The task is to find the biaxial strain in its plane at which LaYGeI2 (single layer) has a film height of 7.36 Å, within 0.01 Å. The runs use r2SCAN in VASP. The set of possible settings is fixed. It consists of -1.5, -0.75, 0, +0.75 and +1.5 %.

Start at 0 %. Result: 7.31 Å.

The result is below the target. To find the direction, a second run is made at +0.75 %. Result: 7.26 Å.

By a linear estimate the target lies near -0.75 %. The nearest setting available is -0.75 %. Result: 7.36 Å.

The tolerance is met. The search stops here.